Task: find which of 12 films that contain hafnium has an ionisation energy of 8.95 eV, within 0.20 eV. The ionisation energy is calculated for one candidate at a time with HSE06@PBE in GPAW. Relaxation of the structures had been done separately with PBE. The candidates and their band gaps, as obtained in earlier calculations, are listed here.

```
candidate,crystal structure,film,band gap (eV)
HfO2(100),P4_2/mnm,7.3 Å,5.61
HfPbS3(010),Pnma,3.8 Å,3.42
ZrHfO4(100),Pmmn,7.2 Å,5.48
Li2HfF6(11-20),P-31m,10.1 Å,7.04
HfSn3O8(010),Cmmm,10.3 Å,2.79
HfSiO4(001),P2_1/c,7.5 Å,4.93
HfSiC2(11-20),P6_3mc,8.3 Å,1.83
HfSnO4(100),P-42_1m,9.7 Å,4.00
SrHfCO(11-20),R3m,5.2 Å,0.95
MgHf2O5(010),Cmcm,10.4 Å,5.20
HfGeTe4(110),Cmc2_1,7.7 Å,0.98
Hf2Ge3O10(001),–,"7 Å, Hf at the surface",3.02
```

Among films that contain hafnium, a larger band gap has mostly gone with a higher ionisation energy in earlier results, and the search uses this to choose the next candidate.

The search begins with HfGeTe4(110), for which the result is 5.08 eV.

The result is too low. MgHf2O5(010), with a larger band gap (5.20 eV), follows and gives 8.41 eV.

A straight line through the last two results puts the target at a band gap of about 5.88 eV. Of the remaining candidates, HfO2(100) (5.61 eV) is nearest. It gives 8.82 eV.

That matches the target of 8.95 eV, so this crystal is the one sought. The search is complete after three runs.